Among 13 crystals of space group R3m, a crystal with a transverse speed of sound of 2.670 km/s (tolerance 0.050 km/s) is sought. Each candidate is calculated separately with PBEsol in the unnamed code. The candidates and their volume per atom, as obtained in earlier calculations:

| candidate | volume per atom (Å³) |
|---|---|
| In7Sb6As | 33.7 |
| Ga3In2Sb5 | 31.0 |
| ZnTlAsSe | 26.5 |
| In7As6P | 27.8 |
| Al4CdAs4Te | 24.7 |
| Mg2Cd2TeS3 | 25.8 |
| Sr2ClF3 | 19.6 |
| Ti2Pt2SiGe | 16.9 |
| MgCd4Te3Se2 | 31.4 |
| Cd2PCl | 27.2 |
| In4SbP3 | 27.5 |
| Cd3HgTe3S | 31.7 |
| Zn2CdHgSe4 | 25.3 |

The choice is guided by earlier results for crystals of space group R3m: in these, the transverse speed of sound is mostly lower where the volume per atom is larger.

Run 1, In7As6P: 2.216 km/s.

To raise the result, Al4CdAs4Te is chosen, whose volume per atom is smaller (24.7 Å³). Its value is 2.674 km/s.

This crystal is the one sought, and the search ends.